## Finding the pressure that gives Si3GeSn2 (I-4m2) the desired lattice parameter a

The search described below seeks the pressure at which Si3GeSn2 (I-4m2) has a lattice parameter a of 4.17 Å, within 0.01 Å, with every run done with SevenNet-l3i5 in SevenNet 0.13.0. Runs are available at 0, 1, 2 and 3 GPa and at no other settings, which means the setting in question can only be one of these.

The first run, at 3 GPa, gives 4.10 Å. It is known that pressure usually shortens the lattice parameters. With the current value too low, this pointed the search toward 2 GPa, and the run there gave 4.12 Å.

Drawing a straight line through the two most recent points puts the target at roughly -0.5 GPa, and the run at 0 GPa, the nearest available setting, yields 4.17 Å. Since the value is within the tolerance, the search ends at this run, having used three runs in total.

Taken together, the runs described above are summarized below in the order of their execution.

| pressure (GPa) | a (Å) |
|---|---|
| 3 | 4.10 |
| 2 | 4.12 |
| 0 | 4.17 |